Which share of Se replaced by Te gives Ga2Se3 (Cc) a formation energy of -0.2794 eV/atom, within 0.0100 eV/atom? Runs with PBEsol in GPAW settle the question. Calculations are available only at the following settings: 0, 33.3, 66.7, 83.3 and 100 %.

Starting at 83.3 %, the value comes out as -0.3243 eV/atom.

The value is too low. With only one run the direction is unknown, so a second run follows at 66.7 %, giving -0.3713 eV/atom.

A straight line through the last two runs reaches the target at about 99 %. The nearest available setting, 100 %, gives -0.2825 eV/atom.

This is within the tolerance, which ends the search after three runs.